The search seeks, among 13 crystals of space group F-43m, one with a band gap of 3.54 eV to within 0.20 eV, calculating each candidate in turn with SCAN in VASP 6.6.1. Before these calculations, the structures were relaxed with PBEsol.

The candidates, with their known mean atomic mass:

```
candidate   mean atomic mass (u)
CsNaGeCl6                   49.0
SnSiO4                      35.1
ZnNiAuPd                   106.9
MgZnAl4O8                   23.3
HfTiSnPbO6                  64.8
Mn2AlCo                     48.9
ZrSiO4                      30.6
MgZnAl4Se8                  59.2
CaRuPbBiO6                  65.3
NaLiAg6I8                  105.8
MgZnAl4Te8                  87.0
ZrAlFe4                     56.9
MgZnAl4S8                   32.4
```

Among crystals of space group F-43m, a higher mean atomic mass has mostly gone with a smaller band gap in earlier results. The choice of candidates follows this rule.

1. For Mn2AlCo, the first candidate, the band gap comes out as 0.00 eV.
2. Since the value is too low, ZrSiO4 follows, with its lower mean atomic mass of 30.6 u. The result is 5.38 eV.
3. The last two results, joined by a straight line, point to a mean atomic mass near 36.9 u. Among those left, SnSiO4 at 35.1 u is closest, and it gives 3.62 eV.

This meets the target of 3.54 eV within the tolerance, so the crystal is the one looked for.